Which of the 11 crystals that contain nitrogen has a minimum direct gap of 1.5 eV, within 0.1 eV? We calculate the minimum direct gap of one candidate after another with r2SCAN in the unnamed code. For each candidate, the mean atomic mass is known in advance, as the following table shows.

```
candidate  structure  mean atomic mass (u)
Y2Al2InN5        R3m                    42
BeAl2SiN4      I-42m                    18
ScGaN2          Pmmn                    36
Ba2H3Se6N      P-62m                    64
Al2BN3        P6_3mc                    18
Al3Ga2BN6       P3m1                    26
Zn2GaNO2      Cmc2_1                    41
Sc2InN3         Immm                    41
MgZrN2          R-3m                    36
Al5AsN4          I-4                    27
ScInN2        P4/nmm                    47
```

To decide which candidate to try, we rely on earlier results for crystals that contain nitrogen, in which those with a higher mean atomic mass mostly have a smaller minimum direct gap.

We start with ScGaN2 and obtain a minimum direct gap of 1.9 eV.

The result is too high, so we pick Zn2GaNO2, which has a higher mean atomic mass of 41 u. Its calculation gives 1.6 eV.

This is the crystal we were looking for, so the search ends here after two runs.